### Searching among crystals that contain selenium for a given effective electron mass

Using PBE+D3(BJ) in GPAW 26.7.0 with local orbitals, we calculate the effective electron mass of 9 crystals that contain selenium one at a time until one reaches 0.190 mₑ, within 0.003 mₑ.

We begin from the minimum direct gaps obtained in earlier calculations, shown for each candidate in the table that follows.

| candidate | structure | minimum direct gap (eV) |
|---|---|---|
| CuSbP2Se6 | P-31c | 0.463 |
| Bi2Sb2Te2SeS3 | Pm | 0.781 |
| GaIn3Se2S2 | P3m1 | 0.576 |
| SnSeS | P2_1/m | 0.921 |
| Sb2Se3 | Pnma | 0.842 |
| BiSbTeSe2 | R3m | 0.374 |
| GaInSe2 | R3m | 0.301 |
| In2SeS | R3m | 0.548 |
| Sb2TeSeS | R3m | 0.485 |

For crystals that contain selenium, earlier results indicate that the minimum direct gap and the effective electron mass mostly rise together, with a larger minimum direct gap going with a larger effective electron mass. We let this guide the search.

The search starts with GaIn3Se2S2, for which the result is 0.108 mₑ. Since the result is below the target, we turn to a crystal with a larger minimum direct gap, namely Bi2Sb2Te2SeS3 (0.781 eV). It gives 0.151 mₑ. The result is too low, so we pick SnSeS, which has a larger minimum direct gap of 0.921 eV. Its calculation gives 0.307 mₑ. A linear estimate based on the last two results gives a minimum direct gap of about 0.816 eV, and Sb2Se3, with 0.842 eV, is closest among the remaining candidates. Its result is 0.173 mₑ. After four runs, the search stops without finding the crystal it was meant to find. The rule behind the search and the values obtained so far place the wanted minimum direct gap between 0.842 eV and 0.921 eV, but no remaining candidate has a minimum direct gap in that range. Of the crystals computed, Sb2Se3 came closest, with 0.173 mₑ.